Among 12 crystals that contain vanadium, one with a formation energy of -3.005 eV/atom, within 0.080 eV/atom, is sought. Candidates are calculated one at a time with PBEsol in VASP.

Known values of mean nearest-neighbour distance from earlier calculations:

```
candidate,mean nearest-neighbour distance (Å)
Hf2VC3 (Immm),2.196
VCdSb2 (R3m),2.692
Li2VBiO6 (P4/m),1.990
VCrB2 (C2/m),1.969
Zr2Hf2VN5 (R-3m),2.203
VBeN2 (P6_3/mmc),1.939
V3Pd2 (I4/mmm),2.548
V4Ge5Sn (I-4),2.406
HfVO4 (P2_12_12),1.927
Ta3Nb2VN6 (P321),2.033
VPdPtSi (Pmc2_1),2.517
ZrTaV2Si4 (Pmmm),2.537
```

The choice is guided by earlier results for crystals that contain vanadium: where the mean nearest-neighbour distance is larger, the formation energy is mostly higher as well.

For Hf2VC3, the first candidate, the formation energy is -0.748 eV/atom. The value is too high, so VBeN2 is tried next for its smaller mean nearest-neighbour distance of 1.939 Å. It gives -0.937 eV/atom. This is above the target. A candidate with a smaller mean nearest-neighbour distance should help, and HfVO4 has one, at 1.927 Å. Its result is -2.995 eV/atom. This crystal is the one looked for, found after three runs.